# The maximum zone-centre phonon frequency without LO shift of crystals that contain phosphorus and selection of a candidate with the target value

A crystal with a maximum zone-centre phonon frequency without LO shift of 646 cm⁻¹, within 40 cm⁻¹, was searched for among 15 crystals that contain phosphorus. To this end, the maximum zone-centre phonon frequency without LO shift was computed with UPET, using PET-OMat-S, for one candidate at a time.

The mean nearest-neighbour distance of each candidate, as known from earlier calculations, is listed in the following table.

| candidate | structure | mean nearest-neighbour distance (Å) |
|---|---|---|
| AlSb2P3 | I-4m2 | 2.536 |
| CoReP | Pnma | 2.225 |
| B4As2PN | P-42m | 1.838 |
| Sn3P2N2 | P2_1/m | 2.206 |
| InAu2As2P | P3m1 | 2.510 |
| In2SbP | R-3m | 2.855 |
| Al3P2N | Imm2 | 2.079 |
| Na3P | P6_3/mmc | 2.890 |
| InB5P6 | Cm | 2.009 |
| CdP4 | P4_12_12 | 2.301 |
| TmNiP | half-Heusler | 2.551 |
| LiFePO4 | R-3 | 1.671 |
| Na2PH2Cl | Pm | 2.104 |
| Al6As4PN | Pmm2 | 2.261 |
| MgSnBiP | I2_12_12_1 | 2.662 |

Earlier results for crystals that contain phosphorus show that those with a larger mean nearest-neighbour distance mostly have a lower maximum zone-centre phonon frequency without LO shift. This trend was used to guide the choice of candidates.

A value of 267 cm⁻¹ was obtained for the first candidate, InAu2As2P. The result lay below the target. Accordingly, a candidate with a smaller mean nearest-neighbour distance was selected, namely Al6As4PN (2.261 Å), which gave 630 cm⁻¹. This crystal matches the target of 646 cm⁻¹ within the tolerance and was accordingly taken as the result of the search.